# Ionisation energy of films with (001) faces: screening for a target value

One candidate at a time, PBEsol calculations in CP2K 2026.2 are used to find which of 12 films with (001) faces reaches an ionisation energy of 5.18 eV, to within 0.10 eV. Relaxation of the structures had been done with r2SCAN in advance. Values of band gap for the candidates are known from earlier calculations and are given in the following table.

```
candidate,crystal structure,film,band gap (eV)
NbAlO4(001),C2/m,6.2 Å,3.6
MgHf2O5(001),Cmcm,10.4 Å,3.7
YNbO4(001),P2/c,10.5 Å,3.5
LuAgSe2(001),P2_12_12_1,6.7 Å,2.3
BaO2(001),I4/mmm,6.8 Å,2.3
Sr2PdO3(001),Immm,12.7 Å,0.2
BaTeO3(001),P2_1/m,13.5 Å,2.6
SiGeO4(001),P-42_1m,16.7 Å,1.0
SiGe2(001),C2/c,"16.2 Å, H-capped",0.7
BaCuO2(001),Cmcm,8.0 Å,0.7
RuS2(001),Pa-3,11.2 Å,0.9
BiPO4(001),Cmcm,3.6 Å,3.1
```

The selection was guided by earlier results for films with (001) faces, according to which those with a larger band gap mostly have a higher ionisation energy. Starting with NbAlO4(001), an ionisation energy of 6.89 eV is obtained. The value exceeds the target. A smaller band gap is chosen, that of LuAgSe2(001) (2.3 eV), giving 6.18 eV. This is too high, so a crystal with a smaller band gap is taken next: RuS2(001), with 0.9 eV. It gives 5.14 eV. With this result the search ends, since this crystal is the one being looked for.